# Matching a chosen Debye temperature within crystals of space group P-3m1 that contain nitrogen

Aim: among 11 crystals of space group P-3m1 that contain nitrogen, find one with a Debye temperature of 556 K, within 10 K. Candidates are calculated one by one with MACE-MPA-0 in MACE.

Earlier calculations give the mean nearest-neighbour distance of each candidate, as listed below.

```
candidate   mean nearest-neighbour distance (Å)
TaW2MoN4                                 2.1879
CrMo3C2N2                                2.1185
Ti2NbN3                                  2.1246
ZrHf3Nb2N6                               2.2392
Hf3Nb2MoN6                               2.2297
Zr2TiN3                                  2.2304
TiNb2MoN4                                2.1766
Zr3HfW2N6                                2.2439
VMo3N4                                   2.1457
Hf4Ru2BN                                 2.4043
Hf2VN3                                   2.1830
```

Earlier results suggest a rule for crystals of space group P-3m1 that contain nitrogen. Those with a larger mean nearest-neighbour distance mostly show a lower Debye temperature, and the next candidate is picked accordingly. Starting with VMo3N4, the result is 736 K. That is too high, so next comes a crystal with a larger mean nearest-neighbour distance: Zr3HfW2N6, at 2.2439 Å. It gives 453 K. Joining the last two points with a straight line gives a mean nearest-neighbour distance near 2.2082 Å. TaW2MoN4, with 2.1879 Å, is nearest among the rest and gives 553 K. TaW2MoN4 gives 553 K, close enough to 556 K, after three runs in all.